The aim of this search is to identify, among 8 crystals of space group P3m1, one whose minimum direct gap equals 1.5 eV to within 0.1 eV. Each candidate was calculated individually with VASP 6.6.1 at the LDA level. The crystal structures had previously been relaxed with r2SCAN. The table below lists the candidates together with their mean atomic mass, which is known in advance.

```
candidate	mean atomic mass (u)
ScIn5N6	59
Sc3Ga2InN6	39
Al3Ga2InP6	43
GaAlN2	31
ScGa5N6	40
ScAl5N6	22
MgCdTe2	98
Zn4Te2SeS	78
```

Earlier results for crystals of space group P3m1 show that those with a higher mean atomic mass mostly have a smaller minimum direct gap, and this trend was used to guide the choice of candidates.

The calculation for Zn4Te2SeS, the first candidate, gives 0.3 eV. The value lies below the target. The next candidate, Al3Ga2InP6, has a lower mean atomic mass of 43 u and yields 1.0 eV. This is too low, so a crystal with a lower mean atomic mass was chosen next: ScAl5N6, with a mean atomic mass of 22 u. It gives 2.9 eV. The last two results, connected by a straight line, point to a mean atomic mass of around 37 u. Of those remaining, Sc3Ga2InN6 lies nearest at 39 u and yields 1.5 eV. This crystal is therefore the one sought, and the search ends here.